Memo: biaxial strain in the (0001) plane needed to reach a target volume per atom for Si3Ge6Sn5 (R3m)

This memo reports a search for the biaxial strain in the (0001) plane at which Si3Ge6Sn5 (R3m) has a volume per atom of 25.91 Å³, to within 0.03 Å³. All runs use PET-OMat-S+D3(BJ) in UPET 0.3.1. Runs are available only at -1.5, -1, -0.5 and 0 %.

At 0 %, the starting point, the result is 26.53 Å³. So far the value is too high, and stretching a crystal usually gives it more volume. On that basis −1 % is next. Outcome: 26.12 Å³. The next setting comes from a straight line through the last two runs, which hits the target at roughly −1.51 %. Nearest available is −1.5 %, with 25.91 Å³. Since this is within tolerance, the search ends after three runs.